The search covers 10 crystals of three elements. The goal is a Debye temperature of 438.4 K, within 20.0 K. Each candidate is calculated in turn with r2SCAN in the unnamed code. The mean nearest-neighbour distance of each candidate is known from earlier calculations. The table lists it.

| candidate | structure | mean nearest-neighbour distance (Å) |
|---|---|---|
| ThAl8Cu4 | I4/mmm | 2.6315 |
| MgCdS2 | P-4m2 | 2.4761 |
| NbVMo | I4mm | 2.6813 |
| Cd3PbTe4 | Pm-3m | 3.0986 |
| Sc6AsN5 | P31m | 2.1327 |
| ZnCd3Se4 | P-43m | 2.5412 |
| FeRuTe4 | P2/m | 2.5808 |
| TiVC2 | P4/mmm | 2.1101 |
| ZrGeO4 | Cmmm | 1.9356 |
| PdSnH6 | R-3 | 1.7105 |

Earlier results on crystals of three elements give a trend. Where the mean nearest-neighbour distance is larger, the Debye temperature is mostly lower. The choice of candidate follows it.

The first calculation, for Cd3PbTe4, gives 194.7 K. The result is below the target, so a crystal with a smaller mean nearest-neighbour distance comes next. This is NbVMo, with 2.6813 Å. Its result is 225.1 K. The value is too low. So the next pick is Sc6AsN5, whose mean nearest-neighbour distance is smaller, at 2.1327 Å. It gives 445.0 K. Its value meets the target of 438.4 K. This is the crystal that was looked for.